# Screening germanium-doped crystals that contain arsenic by substitution energy

Which of 11 germanium-doped crystals that contain arsenic has a substitution energy of 0.68 eV, within 0.06 eV? I calculate the substitution energy with MACE-MPA-0 in MACE, one candidate at a time.

From earlier calculations, I already have the change in volume per atom for every candidate:

```
candidate   crystal structure                                                                defect  change in volume (%)
Al4As3P                  Pmm2   Ge-doped, −2.4% biaxial strain in the (001) plane, cell of 32 atoms                   1.1
Ga4AsP3                   R3m                                            Ge-doped, cell of 32 atoms                   0.8
ZnSiAsP                    Cc                                            Ge-doped, cell of 32 atoms                   0.6
Al3In3As5P               P3m1                                            Ge-doped, cell of 36 atoms                   0.4
Al5As4P                   R3m                                            Ge-doped, cell of 40 atoms                   1.2
GaIn2AsP2                P3m1                                            Ge-doped, cell of 24 atoms                   0.0
NbMoAs2                 P-3m1                                            Ge-doped, cell of 32 atoms                   0.1
Ga2SbAs                  Pmm2                                            Ge-doped, cell of 24 atoms                   0.1
Cu4SbAs                  P4mm  Ge-doped, +2.25% biaxial strain in the (001) plane, cell of 24 atoms                  −0.2
AlGa2As3                 P3m1                                            Ge-doped, cell of 24 atoms                   0.8
Fe4AsP                   P4mm                                            Ge-doped, cell of 24 atoms                  −0.3
```

I chose candidates with this in mind: among germanium-doped crystals that contain arsenic, earlier results show that the substitution energy is mostly higher where the change in volume per atom is larger.

For Ge-doped Cu4SbAs, the first candidate, I get 0.06 eV. That is too low, so I take a crystal with a larger change in volume per atom next: Ge-doped Al3In3As5P, with 0.4 %. It gives 1.33 eV. Too high, so next comes Ge-doped GaIn2AsP2 with a smaller change in volume per atom of 0.0 %, giving 0.73 eV. This is the crystal I was looking for.